Using LDA in PySCF, I look for the biaxial strain in the (001) plane at which Ge4TeSe2S (Pm) reaches a minimum direct gap of 0.697 eV, within 0.006 eV. The crystal structures were relaxed beforehand with rev-vdW-DF2. The settings I can compute are limited to -2, -1, 0, +1 and +2 %.

The first run, at −1 %, gives 0.617 eV. This is too low. A single run does not tell me the direction, so I add a run at −2 % and get 0.574 eV. Fitting a straight line to the last two runs, I expect the target near +0.9 %. The run at +1 %, the nearest option, gives 0.680 eV. Since the last step helped but did not suffice, I go further, to +2 %, and obtain 0.700 eV. That is within the tolerance, so the search ends here. By interpolation, the setting for exactly 0.697 eV is about +1.85 %.